Search among crystals that contain indium for a given minimum optical phonon frequency

The question is which of 13 crystals that contain indium has a minimum optical phonon frequency of 68.62 cm⁻¹, within 5.00 cm⁻¹. The minimum optical phonon frequency is calculated for one candidate at a time with r2SCAN in the unnamed plane-wave code.

The following table lists the previously calculated bulk modulus of each candidate.

```
candidate	structure	bulk modulus (GPa)
Sc2AlInO6	R3	197
In2PN	P-4m2	94
LaIn3	Cu3Au type	55
AlInBiAs	Pm	50
AlGa2In3P6	P31m	76
AlIn3Sb3P	R3m	52
GaIn2Sb3	Imm2	46
In5Bi2P3	I-4m2	52
InAlN2	P3m1	168
Sc3InN	Pm-3m	113
AlGaInN3	Cm	180
InAs	wurtzite	57
Lu3InN4	I4/mmm	184
```

Previous results on crystals that contain indium were used as a guide. For these, a higher bulk modulus has mostly been accompanied by a higher minimum optical phonon frequency. The first candidate is InAlN2, for which a minimum optical phonon frequency of 151.15 cm⁻¹ is obtained. This is too high, so a crystal with a lower bulk modulus is taken next: AlGa2In3P6, with a bulk modulus of 76 GPa. It gives 68.74 cm⁻¹. This crystal meets the tolerance and is the one that was looked for.